## Finding the thickness of a film with (001) faces at which KNaTe (Pnma) reaches a target ionisation energy

At which thickness of a film with (001) faces does the ionisation energy of KNaTe (Pnma) come to 4.057 eV, within 0.007 eV? This was determined from HSE06@PBE calculations in GPAW. All calculations were performed on structures relaxed beforehand with PBE. Within this study, runs can be made at 4.7, 9.4, 14.1 and 18.7 Å and at no other setting.

At 18.7 Å, the initial calculation yields 4.079 eV.

9.4 Å was tried next, because the first run, made at the end of the range of settings, gave a value that was too high and left candidates on one side only. It gave 3.992 eV.

Between 9.4 Å and 18.7 Å the result crosses the target. At 14.1 Å, the next run gives 4.062 eV.

Since this result is within the tolerance, no further runs were needed. In total, the search took three runs.